We have 14 crystals of space group C2/m and want one with a density of 9.56 g/cm³, within 0.40 g/cm³. The density is calculated for one candidate at a time, with EAM using LAMMPS.

The table below gives the known mean atomic mass of each candidate.

<table>
<tr><th>candidate</th><th>mean atomic mass (u)</th></tr>
<tr><td>Co4NiPt2</td><td>97.80</td></tr>
<tr><td>TaW4</td><td>183.26</td></tr>
<tr><td>FePd3</td><td>93.78</td></tr>
<tr><td>Ti2W5</td><td>144.99</td></tr>
<tr><td>CuAg</td><td>85.71</td></tr>
<tr><td>CoNi2Cu</td><td>59.97</td></tr>
<tr><td>Ni2Au</td><td>104.79</td></tr>
<tr><td>FeCo2Ni</td><td>58.10</td></tr>
<tr><td>W5Mo2</td><td>158.73</td></tr>
<tr><td>W2Mo3</td><td>131.11</td></tr>
<tr><td>Pd2Pt3</td><td>159.62</td></tr>
<tr><td>Ta3W4</td><td>182.60</td></tr>
<tr><td>TiMo7</td><td>89.94</td></tr>
<tr><td>AlCu5</td><td>57.45</td></tr>
</table>

The choice is guided by earlier results for crystals of space group C2/m. In these, a higher mean atomic mass mostly comes with a higher density. For the first candidate, Ti2W5, the density is 14.77 g/cm³. This is above the target. A lower mean atomic mass should help. CuAg has a mean atomic mass of 85.71 u, and its result is 9.60 g/cm³. With this result the search ends: this crystal is the one that was looked for.